**Matching a minimum direct gap specification within crystals of space group I4mm**

This memo reports a search among 11 crystals of space group I4mm for one with a minimum direct gap of 1.619 eV, to within 0.100 eV. Candidates are calculated one after another with PBEsol using Quantum ESPRESSO. Structures used here had been relaxed beforehand with PBE.

Known values of mean atomic mass for all candidates are given in the following table.

```
candidate   mean atomic mass (u)
CaLaAlO4                      39
HfWO5                         63
WSnO5                         55
TaNbO5                        51
BaLaGaO4                      59
TaSbO5                        55
RbKHgO2                       71
Sr2CaHf2O7                    57
Sn5Te2SeS2                    99
Pb5Te2SeS2                   143
ZnSn2PbO4                     72
```

As earlier results for crystals of space group I4mm show, a higher mean atomic mass usually means a smaller minimum direct gap. Candidates are chosen with this in mind. The first candidate is TaSbO5, and its minimum direct gap comes out as 1.834 eV. With the result too high, the search moves to BaLaGaO4, whose mean atomic mass is 59 u, a higher value. It yields 3.165 eV. Against expectation, BaLaGaO4 lands further from the target. Mean atomic mass alone does not decide the outcome, and the search goes on. With the result too high, the search moves to Sn5Te2SeS2, whose mean atomic mass is 99 u, a higher value. It yields 0.313 eV. On a linear estimate, the target corresponds to a mean atomic mass of about 81 u. Running ZnSn2PbO4, the closest remaining candidate at 72 u, gives 1.663 eV. ZnSn2PbO4 meets the target with 1.663 eV, after four runs.